We searched for the strain along the line at right angles to a shortest lattice vector under uniaxial stress that gave HfSnSeS3 (single layer) an electron affinity of 6.166 eV, within 0.005 eV. The calculations used PBE in GPAW 26.7.0. Runs were possible only at -1.6, -0.8, 0, +0.8 and +1.6 %.

First we tried 0 %. That gave 6.176 eV. This was too high. With one run only, the direction was unknown. A run at -1.6 % gave 6.127 eV. The runs at -1.6 % and 0 % bracketed the target. The next run was at -0.8 %, in between. It gave 6.153 eV. The search ended without a match. -0.8 % and 0 % sat next to each other, and the target of 6.166 eV lay between their results. Both missed the tolerance. 0 % was closer and gave 6.176 eV. Straight-line interpolation placed the target near -0.35 %.